## Finding a crystal with a wanted mean nearest-neighbour distance among crystals of three elements

Among 14 crystals of three elements, I looked for one with a mean nearest-neighbour distance of 2.809 Å, within 0.030 Å, calculating the mean nearest-neighbour distance with PBE+D3(BJ) in the unnamed code for one candidate at a time. Each candidate's mean atomic mass, known in advance, is given below:

<table>
<tr><th>candidate</th><th>structure</th><th>mean atomic mass (u)</th></tr>
<tr><td>Sn2Se3S</td><td>P3m1</td><td>84</td></tr>
<tr><td>ZnPtSb3</td><td>I4mm</td><td>125</td></tr>
<tr><td>HfPtSe4</td><td>P-3m1</td><td>115</td></tr>
<tr><td>ScAlTe3</td><td>P3m1</td><td>91</td></tr>
<tr><td>MoPBr</td><td>R3m</td><td>69</td></tr>
<tr><td>NbGaTe4</td><td>P2/m</td><td>112</td></tr>
<tr><td>Hf3TiSe8</td><td>C2/m</td><td>101</td></tr>
<tr><td>VSnSe4</td><td>P-3m1</td><td>81</td></tr>
<tr><td>Al4SbN3</td><td>P3m1</td><td>34</td></tr>
<tr><td>PtTeS</td><td>Cm</td><td>118</td></tr>
<tr><td>In8Se7S</td><td>Cm</td><td>94</td></tr>
<tr><td>ZnSn3O4</td><td>Fmm2</td><td>61</td></tr>
<tr><td>Mo2Se3S</td><td>P-3m1</td><td>77</td></tr>
<tr><td>In4Te3S</td><td>Pm</td><td>109</td></tr>
</table>

The search was guided by a trend seen in earlier results for crystals of three elements, namely that a higher mean atomic mass mostly comes with a larger mean nearest-neighbour distance.

The first candidate was Al4SbN3, for which the mean nearest-neighbour distance came out as 2.070 Å. As the value was too low, I moved to HfPtSe4, whose mean atomic mass of 115 u is higher. It gave 2.593 Å. To bring the value up, the next crystal needed a higher mean atomic mass. I took ZnPtSb3, with 125 u, and the result was 2.806 Å. That result identifies the crystal I was looking for, and no further candidates were examined.